Finding a crystal with a wanted net spin moment per atom among films that contain cobalt

This search goes through 12 films that contain cobalt to find one with a net spin moment per atom of 1.14 μB, within 0.06 μB. The net spin moment per atom is calculated with PBEsol in SIESTA, one candidate at a time. Before we start, let's look at the density of states near the Fermi level of each candidate, as found in earlier calculations.

| candidate | crystal structure | film | DOS within 0.2 eV of the Fermi level (states/eV per atom) |
|---|---|---|---|
| CoNi2(100) | C2/m | 12.0 Å | 1.35 |
| CoPd(11-20) | WC type | 6.6 Å | 1.34 |
| Co3Ge2(11-20) | P-6m2 | 7.7 Å | 1.13 |
| MnCo(110) | CsCl type | 6.0 Å | 1.19 |
| Fe2CoAu(110) | Pmmm | 6.4 Å | 1.15 |
| TiCoO3(0001) | R-3 | 9.2 Å | 0.72 |
| CoSb2O6(100) | P4_2/mnm | 7.0 Å | 0.37 |
| MnCoGe(11-20) | P6_3/mmc | 6.0 Å | 0.93 |
| Al4CoPtRu2(110) | P4/mmm | 4.2 Å | 1.07 |
| CoNiCu(11-20) | P3m1 | 6.2 Å | 1.12 |
| Fe3Co5W2(010) | – | 10 Å, W at the surface | 1.27 |
| Co2Ni2Cu(001) | Immm | 18.6 Å | 1.14 |

Among films that contain cobalt, those with a higher density of states near the Fermi level have mostly shown a larger net spin moment per atom in earlier results. That rule guides the choice here. To start, we calculate CoSb2O6(100) and obtain 0.35 μB. Because the result is too low, we choose TiCoO3(0001), whose density of states near the Fermi level of 0.72 states/eV per atom is higher. Its result is 0.60 μB. That falls short, so the next candidate is MnCoGe(11-20), with a higher density of states near the Fermi level of 0.93 states/eV per atom. Its result is 1.18 μB. This crystal matches the target, which ends the search after three runs.